For Al2AsP (R3m), the share of P replaced by Sb giving a volume per atom of 26.707 Å³ (within 0.200 Å³) is determined by a series of PBE runs in GPAW. Calculations are available for 0, 33.3, 66.7 and 100 % only.

The search is started at 66.7 %, which gives 25.099 Å³.

The value falls short of the target, but the direction of change cannot be told from a single run. A further run at 0 % gives 22.215 Å³.

The change moved the value away from the target. A run on the other side, at 100 %, gives 26.747 Å³.

With this, the tolerance is satisfied. In total, three runs were made.